We seek the biaxial strain in the (001) plane at which ZrGeO4 (I4_1/a) has a maximum zone-centre phonon frequency without LO shift of 747 cm⁻¹. A deviation of 3 cm⁻¹ is accepted. The maximum zone-centre phonon frequency without LO shift is calculated with r2SCAN, using the unnamed code. Only the settings 0, +1.5, +3 and +4.5 % can be computed. Values between them are not available.

A first calculation at +4.5 % yields 729 cm⁻¹. The value from the first run is too low. That run used the outermost setting, so nothing lies further in that direction. We therefore turn to +1.5 %, and obtain 771 cm⁻¹. A straight line through the last two runs reaches the target at about +3.2 %. The nearest available setting is +3 %. It gives 748 cm⁻¹. The result is close enough to 747 cm⁻¹. The search is complete after three runs.